A survey of crystals of three elements for a prescribed density

To find a crystal with a density of 2.32 g/cm³, within 0.40 g/cm³, among 11 crystals of three elements, the candidates are calculated successively with PBEsol in Quantum ESPRESSO. Known values of the mean atomic mass for all candidates are collected in the table below.

| candidate | structure | mean atomic mass (u) |
|---|---|---|
| Cs3RbO4 | C2 | 68.5 |
| NaTaO3 | Pnma | 50.4 |
| Ba3FeN3 | P6_3/m | 72.8 |
| VGaPt2 | Heusler | 127.7 |
| Li2CO3 | P6_3/mcm | 12.3 |
| TiBiO3 | R-3c | 61.0 |
| HfTaC2 | P-3m1 | 95.9 |
| MgCd3O4 | Amm2 | 53.2 |
| Ga2PN | R3m | 46.1 |
| NiAgPt2 | R-3m | 139.2 |
| CuSbTe2 | P3m1 | 110.1 |

The choice is guided by a trend in earlier results for crystals of three elements: those with a higher mean atomic mass mostly show a higher density.

1. For MgCd3O4, the first candidate, the calculation yields 5.86 g/cm³.
2. Being too high, this value points to a crystal with a lower mean atomic mass. Ga2PN, with 46.1 u, is calculated next and gives 4.92 g/cm³.
3. The result lies above the target. A candidate with a lower mean atomic mass is therefore selected, namely Li2CO3, at 12.3 u, and its calculation yields 2.54 g/cm³.

The calculation for Li2CO3 gives 2.54 g/cm³, which meets the target after three runs.